The search covers 11 films that contain lanthanum, with a target density of states near the Fermi level of 0.383 states/eV per atom and a tolerance of 0.050 states/eV per atom. The density of states near the Fermi level of one candidate at a time is calculated with PBEsol in the unnamed code.

Previously calculated values of mean nearest-neighbour distance are as follows.

| candidate | crystal structure | film | mean nearest-neighbour distance (Å) |
|---|---|---|---|
| La2Lu3(0001) | – | 13 Å, La at the surface | 3.381 |
| Th3LaZn2(110) | Fmm2 | 9.7 Å | 2.956 |
| La2Al2GaAs(010) | Imm2 | 4.3 Å | 2.677 |
| La2InNi2(100) | P4/mbm | 11.3 Å | 2.677 |
| LaRhSi3(100) | I4mm | 10.6 Å | 2.500 |
| LaTiAl4(11-20) | P6/mmm | 6.7 Å | 2.738 |
| La2GaIn(110) | P4/mmm | 10.7 Å | 3.221 |
| LaIrP(110) | I4_1md | 8.7 Å | 2.527 |
| LaPt2SiGe(010) | Pmm2 | 6.5 Å | 2.574 |
| La2Lu3Sc(11-20) | – | 11 Å, Sc at the surface | 3.338 |
| La2SbTe3(100) | P4/nmm | 11.1 Å | 3.143 |

As a guide, earlier data on films that contain lanthanum show that the density of states near the Fermi level is mostly higher for those whose mean nearest-neighbour distance is larger.

The calculation for Th3LaZn2(110), chosen first, gives a density of states near the Fermi level of 1.213 states/eV per atom. The value lies above the target, so LaRhSi3(100), whose mean nearest-neighbour distance is smaller at 2.500 Å, is calculated next. It gives 0.368 states/eV per atom. This lies inside the tolerance, which identifies this crystal as the one sought.